## Search over share of S replaced by Se for a target density in SnS2 (CdI2 type)

Sought here is the share of S replaced by Se that gives SnS2 (CdI2 type) a density of 4.9 g/cm³ within 0.1 g/cm³. The values come from r2SCAN+rVV10 in the unnamed plane-wave code. At settings other than 0, 12.5, 50, 87.5 and 100 %, no runs can be done.

A first calculation at 100 % returns 5.8 g/cm³. With the first run at a limit of the range and its value too high, the remaining choices all lie on one side. The run at 87.5 % yields 5.7 g/cm³. Right direction, but short of the target. Going on to 50 % gives 5.1 g/cm³. That step went the right way but not far enough, so 0 % is next. It gives 4.4 g/cm³. Since 0 % and 50 % bracket the target, 12.5 % is tried next and yields 4.6 g/cm³. No setting meets the tolerance. The neighbouring settings 12.5 % and 50 % bracket the target of 4.9 g/cm³, but neither result lies close enough. Closest is 50 %, at 5.1 g/cm³. A straight line between the two results reaches the target at about 35 %.